It was to be found which of 9 crystals that contain tungsten reaches a density of 11.8 g/cm³, within 0.2 g/cm³. For this, the candidates were calculated one at a time with PBEsol, using the unnamed plane-wave code.

The candidates are listed below together with their mean atomic mass, known from before.

```
candidate,structure,mean atomic mass (u)
TaWN2,P-6,98.2
WMo3N4,P2/m,66.0
WS3,P4/ncc,70.0
CdWN2,P6_3/mmc,81.1
IrRuWMo,Pmmm,143.3
NbWCN,P3m1,75.7
WMoC2,Pmm2,76.0
CoW2,fluorite,142.2
W3Mo,P4/mmm,161.9
```

Among crystals that contain tungsten, earlier results indicate that the density is mostly higher where the mean atomic mass is higher. This served as a guide in the search. For WS3, the first candidate, the density came out as 4.8 g/cm³. Too low, so the search moved to a higher mean atomic mass, choosing CoW2 at 142.2 u. It gave 15.3 g/cm³. Too high a result was obtained, and the next candidate, TaWN2, was picked for its lower mean atomic mass of 98.2 u. Its result is 14.8 g/cm³. To bring the result down, NbWCN was taken next, as its mean atomic mass of 75.7 u is lower. It gave 11.9 g/cm³. This lies within the tolerance, and the search was stopped after four runs, with this crystal as the result.